# Search among films with (11-20) faces that contain oxygen by ionisation energy

This section searches 10 films with (11-20) faces that contain oxygen for one with an ionisation energy of 6.0 eV, within 0.1 eV, calculating one candidate at a time with PBE in CP2K 2026.2. Before these calculations, all structures had been relaxed with LDA.

Known values of band gap, from earlier calculations, are collected in the table below for all candidates.

```
candidate,crystal structure,film,band gap (eV)
LiGaO2(11-20),R-3m,5.8 Å,2.651
RbScO2(11-20),R-3m,6.4 Å,2.594
YAlO3(11-20),P3m1,5.0 Å,3.536
LuScO3(11-20),P3m1,6.9 Å,3.018
ScZnAlO4(11-20),R3m,4.8 Å,3.030
NaCNO(11-20),R3m,6.9 Å,4.698
NaNbO3(11-20),R3c,5.4 Å,3.415
CaHfO2F2(11-20),R3m,5.5 Å,4.527
Al2CO(11-20),P-6m2,5.1 Å,2.106
MgGeO3(11-20),R-3,7.4 Å,2.769
```

Guiding the choice is a trend seen in earlier results for films with (11-20) faces that contain oxygen: a larger band gap mostly goes with a higher ionisation energy.

The first candidate is RbScO2(11-20), with an ionisation energy of 3.6 eV.

For NaCNO(11-20), chosen for its larger band gap of 4.698 eV after a result that was too low, the calculation gives 6.2 eV.

Next is CaHfO2F2(11-20), with a band gap of 4.527 eV, closest among the remaining candidates to the estimate of 4.536 eV from a straight line through the last two results. It gives 6.9 eV.

Contrary to the rule of thumb, the result for CaHfO2F2(11-20) is further from the target. The band gap alone does not settle the matter, and the search proceeds. Since the result is too high, the next candidate has a smaller band gap. YAlO3(11-20), with 3.536 eV, gives 6.0 eV.

The target of 6.0 eV is met within the tolerance by this crystal, and no further candidates are needed.